Calculations with PET-OMAD-S in UPET are used to track down the biaxial strain in the (0001) plane at which the volume per atom of Ga3InO6 (R3) comes to 10.193 Å³, allowing a margin of 0.020 Å³. Because runs can only be performed at -2, -1, 0, +1 and +2 %, the question comes down to choosing among these settings.

The search begins at -1 %, where the result is 10.303 Å³.

It is known that stretching a crystal usually gives it more volume. Since the value found so far is too high, the search shifts accordingly to -2 %, where the result is 10.191 Å³. With that, the target of 10.193 Å³ is met within the tolerance, and two runs turned out to be enough.